This brief searches 10 crystals that contain copper for one whose Grüneisen parameter is 1.7, to within 0.1. Each candidate is calculated in turn with PBEsol, using VASP 6.6.1.

The bulk modulus of each candidate is known from earlier calculations and is listed below.

```
candidate	bulk modulus (GPa)
BaCu2Se2 (I4/mmm)	65
Li2CuSb (P6_3/mmc)	47
Cu3AsSe4 (P-43m)	73
CuW (P4/nmm)	227
CuPt3 (Cu3Au type)	261
SrLaCu4Si4 (Cmmm)	106
LaCu (Pnma)	55
LaCu2Si2 (Fmmm)	119
Al3Cu (Cu3Au type)	100
Cu4I3Br (P-43m)	50
```

Earlier results indicate that, for crystals that contain copper, the Grüneisen parameter is mostly larger where the bulk modulus is higher. The choice of candidates follows this pattern.

First in line is CuPt3, with a calculated value of 2.4. Too high. A lower bulk modulus should help, so LaCu2Si2 (119 GPa) comes next and yields 1.7. The result is close enough to 1.7, so this crystal is the one the search was looking for.